Our task is to find the thickness of a film with (010) faces that brings the band gap of Cd4Te3Se (Cm) to 2.16 eV, within 0.04 eV. Each trial is a calculation with PBE, run in VASP. The choice is restricted. Runs are possible at 4.6, 6.9, 9.2 and 11.5 Å, and not at values in between.

Our first run is at 11.5 Å. It yields 1.30 eV. The opening run, at one extreme of the settings, fell short of the target. Because of this, only settings on one side are left. We try 9.2 Å next and obtain 1.48 eV.

That step brought us closer but did not reach the target. We go on to 6.9 Å and obtain 1.67 eV. The direction was right and the step too short. A run further on, at 4.6 Å, gives 2.15 eV. This meets the target of 2.16 eV within the tolerance. The search took four runs.